Aim: the pressure that brings the density of Nb (bcc) to 8.676 g/cm³, within 0.010 g/cm³. Method: PBE in SIESTA 5.4.2. The protocol allows runs at 0, 2, 4 and 6 GPa and at no other settings.

At 0 GPa, the first calculation yields 8.478 g/cm³. So far the value is too low. It is known that pressure raises the density. I therefore choose 4 GPa as the next setting and obtain 8.671 g/cm³. This is within the tolerance, so I stop here.